This search looks among 10 crystals of space group Amm2 for a formation energy of -1.9767 eV/atom, within 0.0900 eV/atom, calculating one candidate at a time with r2SCAN in VASP.

Values of the mean nearest-neighbour distance from earlier calculations are collected below for all candidates.

\begin{tabular}{lr}
\hline
candidate & mean nearest-neighbour distance (Å) \\
\hline
PtWMoSi3 & 2.5614 \\
TiGeO3 & 1.8465 \\
Sc5ZrGaTe2 & 2.8788 \\
AlIn2BSb2As2 & 2.4302 \\
IrRu5WMo & 2.6812 \\
Ni2Pd3PtSi3 & 2.3934 \\
KScSn2O6 & 2.0939 \\
Ta3VSe10 & 2.3608 \\
VTlF8 & 1.9055 \\
SrTiZnNi2 & 2.4861 \\
\hline
\end{tabular}

Guiding the choice here is a trend from earlier results for crystals of space group Amm2, in which a larger mean nearest-neighbour distance mostly comes with a higher formation energy.

The first candidate is IrRu5WMo, with a formation energy of -0.1465 eV/atom.

Too high. Next comes KScSn2O6, whose mean nearest-neighbour distance is smaller at 2.0939 Å, and it gives -2.1966 eV/atom.

Ta3VSe10 follows, as its mean nearest-neighbour distance of 2.3608 Å is larger and the last result was too low. The result is -0.4564 eV/atom.

Across three runs, the search did not find the wanted crystal. Going by the results and the guiding rule, its mean nearest-neighbour distance ought to be between 2.0939 Å and 2.3608 Å. None of the untried candidates is in that range. The closest result came from KScSn2O6, at -2.1966 eV/atom.